Our question concerns HfC (rock salt): what share of C replaced by N brings its mean nearest-neighbour distance to 2.2596 Å, give or take 0.0030 Å? To find out, we run PBEsol calculations in VASP. Keep in mind that runs are available only at 0, 25, 50, 75 and 100 %, so the answer has to be one of these values.

As a starting point we take 100 %, and the result is 2.2452 Å.

Run one took an extreme setting and fell short. Settings on one side are all that is left. Trying 50 % gives 2.2723 Å.

The linear estimate based on the last two runs is about 73 %. Since 75 % is the nearest setting we have, we run there and find 2.2594 Å.

The result is within the accepted tolerance, so we can stop.

The following table gathers the runs just described, keeping the order in which they were done.

```
share replaced (%)  mean nearest-neighbour distance (Å)
100                                              2.2452
50                                               2.2723
75                                               2.2594
```